**Tuning the density of Sr2TiSnO6 (I4/m) through the pressure**

To find the pressure at which Sr2TiSnO6 (I4/m) attains a density of 5.81 g/cm³, within 0.01 g/cm³, we performed a series of SevenNet-0 calculations with SevenNet. Since runs are possible only at 0, 2, 4, 6 and 8 GPa, the answer is restricted to these values.

At 0 GPa, the initial run gives 5.60 g/cm³.

It is known that pressure raises the density. As the current result was too low, this pointed to 4 GPa as the next setting, and the run there gave 5.74 g/cm³.

A straight line through the last two results reaches the target at about 6.0 GPa. The nearest available setting is 6 GPa, which gives 5.81 g/cm³.

This value lies within the tolerance, so the search was complete after three runs.